Goal: a shear modulus of 13.47 GPa, within 3.00 GPa. Candidates: 16 crystals of space group I-4. Method: LDA in GPAW 26.7.0, one candidate per run.

Here is the mean nearest-neighbour distance for each candidate, taken from earlier calculations.

```
candidate    mean nearest-neighbour distance (Å)
LiIn2AgTe4                                2.7016
GaCu2BSe4                                 2.1813
BPSe4                                     2.0708
Al2CuAgS4                                 2.2780
MgZnCd2Te4                                2.6582
BaW2PbO8                                  1.9086
AlInCdSe4                                 2.4491
Zn2SiGeP4                                 2.2733
HgAl2Se4                                  2.4231
MgZnCdHgTe4                               2.6590
Mg2SiSnN4                                 1.8712
ZrHfGe2O8                                 1.8341
Mg2SiPbP4                                 2.3509
LiGa2CuTe4                                2.5579
ZnAl2Se4                                  2.3939
Li2GaInTe4                                2.6403
```

In crystals of space group I-4, mean nearest-neighbour distance and shear modulus mostly move in opposite directions: a larger mean nearest-neighbour distance goes with a lower shear modulus. Earlier results show this, and we use it here. For HgAl2Se4, the first candidate, the shear modulus is 21.71 GPa. Too high. We move to a larger mean nearest-neighbour distance and pick LiGa2CuTe4, whose mean nearest-neighbour distance is 2.5579 Å. This gives 20.19 GPa. Above the target. Next candidate: Li2GaInTe4, with a larger mean nearest-neighbour distance of 2.6403 Å. Result: 12.15 GPa. The result is within the tolerance of the target. We have found the crystal.